Among 10 crystals of three elements, the aim is a mean nearest-neighbour distance of 2.3045 Å within 0.0400 Å. Candidates are calculated one after another with SevenNet-0 in SevenNet 0.13.0. Already available for all candidates is the mean atomic mass, listed here.

| candidate | mean atomic mass (u) |
|---|---|
| TiAlO3 (R-3) | 24.57 |
| Ga2Ni2Sn (P4/mbm) | 75.11 |
| Al5BN6 (P3m1) | 19.15 |
| VInO4 (P-42_1m) | 38.29 |
| AlBN2 (C2) | 16.45 |
| NbGeSb (P4/nmm) | 95.77 |
| Al2SeS (Pmn2_1) | 41.25 |
| SrLaBi (Imm2) | 145.17 |
| HfZnSb (half-Heusler) | 121.88 |
| Sc2GeTe4 (I-4m2) | 96.13 |

Earlier results for crystals of three elements show that those with a higher mean atomic mass mostly also have a larger mean nearest-neighbour distance. This guides the choice of candidates.

A first calculation, for HfZnSb, yields a mean nearest-neighbour distance of 2.8822 Å. Too high. Moving to a lower mean atomic mass, the next choice is Ga2Ni2Sn (75.11 u), which yields 2.5881 Å. Next is TiAlO3, with a mean atomic mass of 24.57 u, closest among the remaining candidates to the estimate of 30.01 u from a straight line through the last two results. It gives 1.8957 Å. The last two results, joined by a straight line, point to a mean atomic mass of about 54.41 u. Taking Al2SeS (41.25 u), the closest remaining, gives 2.3706 Å. From a linear estimate through the last two results, the target lies near a mean atomic mass of 38.93 u. The closest remaining candidate is VInO4, at 38.29 u, which gives 1.9052 Å. No untried candidate has a mean atomic mass between 38.29 u and 41.25 u, which is where the results and the search rule place the wanted crystal. The search therefore stops here. Of the crystals computed, Al2SeS came closest, with 2.3706 Å.